### Screening films with (10-10) faces by density of states near the Fermi level

The target is a density of states near the Fermi level of 0.8 states/eV per atom, with a tolerance of 0.1 states/eV per atom. We compute candidates from 8 films with (10-10) faces one after the other, using PBE in CP2K. The table below lists the mean nearest-neighbour distance of each candidate from earlier calculations.

| candidate | crystal structure | film | mean nearest-neighbour distance (Å) |
|---|---|---|---|
| NiTe2(10-10) | – | 10 Å, Te at the surface | 2.543 |
| TaN(10-10) | P-62m | 16.6 Å | 2.082 |
| PtPb(10-10) | NiAs type | 7.6 Å | 2.808 |
| TaMoN2(10-10) | – | 8 Å, N at the surface | 2.130 |
| Ti(10-10) | hcp | 12.7 Å | 2.855 |
| InB2P3(10-10) | – | 8 Å, In at the surface | 2.076 |
| Sc(10-10) | hcp | 17.2 Å | 3.173 |
| Ta2WN3(10-10) | – | 9 Å, N at the surface | 2.017 |

Among films with (10-10) faces, a larger mean nearest-neighbour distance mostly goes with a higher density of states near the Fermi level, according to earlier results. We use this to pick the next candidate.

1. For NiTe2(10-10), the first candidate, we obtain a density of states near the Fermi level of 0.4 states/eV per atom.
2. Since the result is too low, we go to a larger mean nearest-neighbour distance: PtPb(10-10), at 2.808 Å, gives 0.8 states/eV per atom.

This crystal is the one the search looks for, and the search ends after two runs.